In this example, the question is at which pressure the volume per atom of TaVSiC (R3m) reaches 12.12 Å³, within 0.04 Å³. To answer it, we run calculations with PBE in GPAW 26.7.0. Keep in mind that runs can only be done at the following settings: 0, 5, 10 and 15 GPa.

The first calculation, at 0 GPa, gives 13.00 Å³. So far the value is too high. Since pressure lowers the volume per atom, the next setting should lie on the side this points to, so we try 5 GPa. It gives 12.68 Å³. A straight line through the last two runs reaches the target at about 13.8 GPa. The nearest available setting is 15 GPa, which gives 12.14 Å³. We are now within the tolerance, which ends the search after three runs.

The table below lists every run described above, in the order in which it was made.

\begin{tabular}{lr}
\hline
pressure (GPa) & volume per atom (Å³) \\
\hline
0 & 13.00 \\
5 & 12.68 \\
15 & 12.14 \\
\hline
\end{tabular}